## The effective hole mass of NaN3 (R-3m) and the pressure that delivers it

Our target is an effective hole mass of 1.71 mₑ for NaN3 (R-3m), within 0.03 mₑ, and the setting to vary is the pressure. Each run is a PBEsol calculation in VASP 6.6.1. Any answer has to come from a short list, since runs are available at 0, 2.5, 5, 7.5 and 10 GPa and nowhere in between.

The first run, at 0 GPa, gives 2.23 mₑ. The search began at an extreme setting, and the result came out too high. That leaves settings on one side only. Trying 2.5 GPa next gives 2.04 mₑ. On a straight line through the last two points, the target falls at about 6.8 GPa. The closest setting we can use is 7.5 GPa, and it yields 1.80 mₑ. A straight line through the last two runs reaches the target at about 9.4 GPa. The nearest available setting is 10 GPa, which gives 1.73 mₑ. Close enough to the target of 1.71 mₑ, that result ends the search.